**Finding the biaxial strain in the (111) plane that gives LuH2 (fluorite) a chosen maximum zone-centre phonon frequency without LO shift**

The task is to find the biaxial strain in the (111) plane at which LuH2 (fluorite) has a maximum zone-centre phonon frequency without LO shift of 1228.41 cm⁻¹, within 2.00 cm⁻¹, using PBEsol in VASP. Calculations are available only at -1, -0.5, 0, +0.5 and +1 %.

The first run, at +0.5 %, gives 1200.99 cm⁻¹. The result lies below the target, and one run cannot tell which way to move. Trying −0.5 % gives 1217.52 cm⁻¹. A straight line through the last two runs reaches the target at about −1.16 %. The nearest available setting, −1 %, gives 1228.41 cm⁻¹. The search therefore ends, since the result is within the tolerance.